Calculations with PBE+D3 in CP2K 2026.2 are used to determine the biaxial strain in the (110) plane at which GaInSb2 (P-4m2) has a density of 5.610 g/cm³, to within 0.010 g/cm³. No settings other than -4.5, -3, -1.5 and 0 % were considered in the runs.

Starting at 0 %, the result is 5.439 g/cm³.

The current value is too low, and the physics offers a clear guide here: stretching a crystal usually lowers its density. Following this, the search turns to −1.5 %, where the value is 5.521 g/cm³.

The last two runs, joined by a straight line, point to roughly −3.1 %. At −3 %, the closest setting available, the value is 5.612 g/cm³.

This meets the target of 5.610 g/cm³ within the tolerance, which concludes the search after three runs.